# Locating a target density for MnNi (CsCl type) by scanning the pressure

Using UPET at the PET-OMat-S level, we search for the pressure that brings the density of MnNi (CsCl type) to 7.64 g/cm³ within 0.07 g/cm³. We considered exclusively the values 0, 4, 8 and 16 GPa.

Initially, at 16 GPa, the value is 8.99 g/cm³. The value so far is too high. Since pressure raises the density, the next run uses 8 GPa and gives 7.91 g/cm³.

Moving further in the same direction, we run at 0 GPa and obtain 7.64 g/cm³. This lies within the tolerance of the target, so the search ends after three runs.